A target surface energy among films with (11-20) faces

I have 10 films with (11-20) faces to choose from and want one with a surface energy of 2.162 J/m², within 0.090 J/m². The surface energy is calculated with MACE-MPA-0 in MACE 0.3.16, candidate by candidate.

The following table lists the mean nearest-neighbour distance for every candidate, as known from earlier calculations.

| candidate | crystal structure | film | mean nearest-neighbour distance (Å) |
|---|---|---|---|
| CdSnTe3(11-20) | R3m | 4.4 Å | 2.8809 |
| Ga2O3(11-20) | R-3 | 7.6 Å | 1.8588 |
| ZrHfCN(11-20) | R3m | 9.7 Å | 2.1867 |
| ZnInNiBi(11-20) | P3m1 | 6.4 Å | 2.5836 |
| CoNiCu(11-20) | P3m1 | 4.9 Å | 2.4097 |
| Ag(11-20) | R-3m | 5.7 Å | 2.8431 |
| Na2LiSbO4(11-20) | P-6m2 | 7.2 Å | 2.0000 |
| Zn3Cd2Te3Se2(11-20) | R3m | 4.4 Å | 2.5555 |
| GaInAs2(11-20) | R3m | 4.2 Å | 2.4920 |
| MoP(11-20) | WC type | 6.4 Å | 2.3976 |

Within films with (11-20) faces, the earlier data show that a larger mean nearest-neighbour distance usually means a lower surface energy. This guides which crystal I look at next. I start with CdSnTe3(11-20), whose surface energy comes out as 0.013 J/m². Too low, so the next candidate should have a smaller mean nearest-neighbour distance. I pick ZrHfCN(11-20), with 2.1867 Å, which gives 2.838 J/m². From the last two results, a straight line suggests a mean nearest-neighbour distance near 2.3528 Å. I take MoP(11-20), the nearest of those left at 2.3976 Å, and obtain 2.286 J/m². If I draw a straight line through the last two results, the target falls at a mean nearest-neighbour distance of about 2.4450 Å. The closest remaining candidate is CoNiCu(11-20), at 2.4097 Å, and it yields 2.117 J/m². This is the crystal I was looking for, so the search ends here.